To locate the pressure that brings the mean nearest-neighbour distance of WTeO6 (P4/mmm) to 1.868 Å (tolerance 0.002 Å), we carried out a series of SevenNet-0 calculations with SevenNet 0.13.0. Calculations are available only at the following settings: 0, 5, 10 and 15 GPa.

The first setting, 0 GPa, gives a value of 1.917 Å. It is known that pressure usually brings the atoms closer together. As the value so far was too high, the search moved to 10 GPa, where the result was 1.882 Å. The straight line through the last two points meets the target at roughly 14.0 GPa. We therefore ran 15 GPa, the nearest available setting, and obtained 1.868 Å. This lies within the tolerance of the target value, and the search therefore stops here.